At which pressure does the minimum direct gap of H2C11OF4 (P-1) come to 2.00 eV, within 0.02 eV? We answer this with calculations using r2SCAN+D3(BJ) in the unnamed code. Runs are possible only at 0, 2, 4 and 6 GPa, and the search therefore stays within this set.

We start at 0 GPa and obtain 2.15 eV. The first run uses the outermost setting and returns a value that is too high, so every remaining candidate lies on one side of it. The next run uses 2 GPa and gives 2.00 eV. With this result inside the tolerance around the target of 2.00 eV, the search concludes after two runs.